Calculations with PBEsol in VASP are used to identify which of 15 crystals of four elements has an entropy at 298 K of 35.60 J/(K·mol of atoms), to within 0.90 J/(K·mol of atoms). They are done one candidate at a time. The following table gives the known mean atomic mass of every candidate.

```
candidate    structure  mean atomic mass (u)
Li2ZnCdAs2       P-4m2                 56.92
Zr3HfNi4Sn4      P-43m                 96.81
Lu3YPt4Sb4       P-43m                156.76
Ba2CuClO2         R-3m                 67.61
CaGaSnH           P3m1                 57.38
NaLi2Y3S6         C2/m                 41.33
SrAgTeF         P4/nmm                 85.52
GaInCu2Se4         I-4                 78.44
AlB2SbP2          P3m1                 38.72
Zn2HgTeS2         P3m1                 87.18
Al2InAsP2        I-4m2                 50.94
MgZnGe2O6           R3                 33.09
CaMo2PbO8          I-4                 47.26
In2Cu3RhO6        C2/m                 51.60
MgZn2TeSe2        P3m1                 73.43
```

In earlier results for crystals of four elements, the mean atomic mass and the entropy at 298 K mostly rise together: a higher mean atomic mass goes with a higher entropy at 298 K. This is used to select the next candidate. We begin with CaGaSnH, which gives 30.45 J/(K·mol of atoms). Too low. We move to a higher mean atomic mass and take GaInCu2Se4, whose mean atomic mass is 78.44 u. The result is 38.03 J/(K·mol of atoms). A straight line through the last two results puts the target at a mean atomic mass of about 71.69 u. Of the remaining candidates, MgZn2TeSe2 comes nearest (73.43 u), and it gives 37.21 J/(K·mol of atoms). Since the value lies above the target, Ba2CuClO2 follows, with its lower mean atomic mass of 67.61 u. It yields 34.35 J/(K·mol of atoms). The rule guiding the search and the values computed so far both point to a mean atomic mass from 67.61 u to 73.43 u. Every candidate not yet tried lies outside this interval. The search therefore ends after four runs, with Ba2CuClO2 closest at 34.35 J/(K·mol of atoms).